For 11 crystals of three elements I look for a maximum zone-centre phonon frequency without LO shift of 1720.9 cm⁻¹, allowing 20.0 cm⁻¹. The maximum zone-centre phonon frequency without LO shift is calculated in MACE with MACE-MPA-0+D3(BJ), one candidate after another.

The mean atomic mass of each candidate is already known and is listed below.

| candidate | structure | mean atomic mass (u) |
|---|---|---|
| NbBiO4 | P-4m2 | 61.0 |
| SrCd2O3 | Immm | 60.1 |
| B6PN5 | P-6m2 | 13.8 |
| Si4SnC5 | R3m | 29.1 |
| GaCuCl4 | C2/m | 45.8 |
| YIn4N5 | Immm | 61.8 |
| NbCu3O4 | P-43m | 43.4 |
| MoTeSe | P-6m2 | 100.8 |
| MgSn3O4 | Amm2 | 55.6 |
| ScTaO4 | P-4m2 | 48.3 |
| Ge2SeS3 | P3m1 | 53.4 |

In earlier results for crystals of three elements, crystals with a higher mean atomic mass mostly had a lower maximum zone-centre phonon frequency without LO shift. I rely on this when picking the next candidate.

For MgSn3O4, the first candidate, the result is 537.8 cm⁻¹. To bring the value up I take B6PN5, whose mean atomic mass of 13.8 u is lower. It yields 1707.2 cm⁻¹. This crystal fits 1720.9 cm⁻¹, and it ends the search after two runs.